LaTiO3 (cubic perovskite): which biaxial strain in the (001) plane gives a strain normal to the plane of 0.9 %, to within 0.2 %? Calculations with PBEsol in Quantum ESPRESSO 7.5 should answer this. The available settings are -2.4, -1.2, +1.2 and +2.4 %. No runs are possible between or beyond them.

First run at +1.2 %: -0.9 %. -1.2 % next, because the value is too low and a crystal that is stretched in a plane usually gets thinner across it. Result: 1.0 %.

That meets the target of 0.9 % within tolerance. No further runs needed. Interpolated between runs: 0.9 % exactly at roughly -1.07 %.